The aim of this search is to find the pressure at which the Grüneisen parameter of SnAs (rock salt) reaches 1.922, within 0.010. Each run is a PBEsol calculation in VASP. Calculations are possible at 0, 1, 2, 3 and 4 GPa. Settings in between these values are not covered.

Starting at 0 GPa, the calculation returns 2.018. The first run used the setting at one end of the available range, and its result was too high. Only settings on one side of it remain, so the next run uses 1 GPa, which gives 1.946.

The direction was right, and the next run goes further along it, to 3 GPa. The result there is 1.834. Since the results at 1 GPa and 3 GPa lie on either side of the target, the next run is placed between them, at 2 GPa. It gives 1.886. No available setting meets the tolerance. The neighbouring settings 1 GPa and 2 GPa give results on either side of 1.922, and of the two, 1 GPa comes closest with 1.946. Interpolating linearly between them places the target near 1.4 GPa.